The question was which of 9 crystals of two elements had a mean nearest-neighbour distance of 2.2522 Å, within 0.0200 Å. The mean nearest-neighbour distance was calculated for one candidate at a time with LDA in VASP.

Each candidate's mean atomic mass was available in advance and is shown in the table below.

<table>
<tr><th>candidate</th><th>mean atomic mass (u)</th></tr>
<tr><td>GdSc (CsCl type)</td><td>101.1</td></tr>
<tr><td>CdS (WC type)</td><td>72.2</td></tr>
<tr><td>CrRe2 (P-3m1)</td><td>141.5</td></tr>
<tr><td>CoSi (Pnma)</td><td>43.5</td></tr>
<tr><td>NiPt (CsCl type)</td><td>126.9</td></tr>
<tr><td>MnCu2 (P-3m1)</td><td>60.7</td></tr>
<tr><td>WAs2 (I4/mmm)</td><td>111.2</td></tr>
<tr><td>OsS2 (Pnnm)</td><td>84.8</td></tr>
<tr><td>Fe7Pd (Im-3m)</td><td>62.2</td></tr>
</table>

Among crystals of two elements, earlier results had shown that a higher mean atomic mass was mostly accompanied by a larger mean nearest-neighbour distance. I used this to choose the next candidate.

The calculation for OsS2, the first candidate, gave 2.3112 Å.

The value exceeded the target, and CdS, whose mean atomic mass of 72.2 u was lower, was calculated next. It gave 2.7101 Å.

The calculation for CdS did not follow the rule of thumb and led away from the target, so the mean atomic mass was not the only factor. Further candidates were then tried. Since the result was too high, the next candidate was chosen with a lower mean atomic mass. This was CoSi (43.5 u), which gave 2.2413 Å.

This crystal therefore matched the target of 2.2522 Å, and the search was complete after three runs.